Using the unnamed code with PBEsol, we looked for the strain along [001] under uniaxial stress at which ZnSnAs2 (I-42d) attains a volume per atom of 24.92 Å³, accepting results within 0.01 Å³. Runs are available at -2.4, -1.6, -0.8 and 0 % and at no other settings.

At 0 %, the starting point, the result is 25.02 Å³.

The value so far is too high. Since stretching a crystal usually gives it more volume, the next run moved to −1.6 %, which gave 24.90 Å³.

The results at −1.6 % and 0 % lie on either side of the target, so −0.8 %, which lies between them, is the next setting to try. It gives 24.96 Å³.

Between −1.6 % and −0.8 %, two neighbouring settings, the result passes through 24.92 Å³, yet neither run is within the tolerance. We therefore report −1.6 % as the closest, at 24.90 Å³, and note that linear interpolation gives about −1.33 %.

For reference, every run discussed so far is collected below in the order it was made.

```
strain (%)	volume per atom (Å³)
0	25.02
-1.6	24.90
-0.8	24.96
```